# Maximum zone-centre phonon frequency without LO shift of ScN (rock salt) as a function of biaxial strain in the (001) plane

Task: find the biaxial strain in the (001) plane at which ScN (rock salt) has a maximum zone-centre phonon frequency without LO shift of 365 cm⁻¹, within 5 cm⁻¹. The runs use PBEsol in Quantum ESPRESSO. The choice of setting is limited to -3, -2, -1 and 0 %.

First run: 0 %. Result: 304 cm⁻¹. The first run sat at an end of the range. Its value was too low. So only the settings on one side are left. We try −1 % next and get 336 cm⁻¹.

From the last two runs, a straight line puts the target at about −1.9 %. The nearest setting is −2 %. There we get 368 cm⁻¹. This meets the target 365 cm⁻¹. No further runs are needed.